## The maximum zone-centre phonon frequency without LO shift of crystals with the hcp structure and a search for a chosen value

My aim was to find a crystal among 12 crystals with the hcp structure with a maximum zone-centre phonon frequency without LO shift of 99.7 cm⁻¹, allowing a deviation of 6.0 cm⁻¹. Each candidate was calculated separately with PBE in VASP. For each candidate, the bulk modulus is known from earlier calculations, as shown in the following table.

| candidate | bulk modulus (GPa) |
|---|---|
| In | 34 |
| Sc | 54 |
| Os | 408 |
| Au | 137 |
| Ti | 112 |
| Ru | 315 |
| Tl | 26 |
| Hf | 108 |
| Ir | 347 |
| Co | 215 |
| Ni | 196 |
| Pd | 166 |

Since earlier results for crystals with the hcp structure show that a higher bulk modulus mostly means a higher maximum zone-centre phonon frequency without LO shift, I used the bulk modulus to decide where to look next. The search started with Ti, whose maximum zone-centre phonon frequency without LO shift turned out to be 180.6 cm⁻¹. This was too high, so I chose a crystal with a lower bulk modulus next: Tl, whose bulk modulus is 26 GPa. It gave 81.3 cm⁻¹. From a linear estimate based on the last two results, the target should lie near a bulk modulus of 42 GPa. The closest remaining candidate was In, at 34 GPa, which gave 101.3 cm⁻¹. This crystal is the one I was looking for, so the search ended there.